# Finding the pressure that gives CO2 (Pbcn) a chosen band gap

In this part I wanted to find out at which pressure the band gap of CO2 (Pbcn) reaches 9.56 eV, within 0.02 eV. To answer this I ran calculations with r2SCAN0 in VASP. The atomic positions and cell shapes come from a relaxation that I had done before with HSE06+D3. I could only run the calculations at 0, 1.5, 3, 4.5 and 6 GPa.

At 0 GPa, where I began, the value came out as 9.47 eV.

I began with the extreme setting, but the value it gave was too low. All remaining settings lay on one side of it. With 1.5 GPa I obtained 9.55 eV.

The result is within the tolerance, which ended the search after two runs.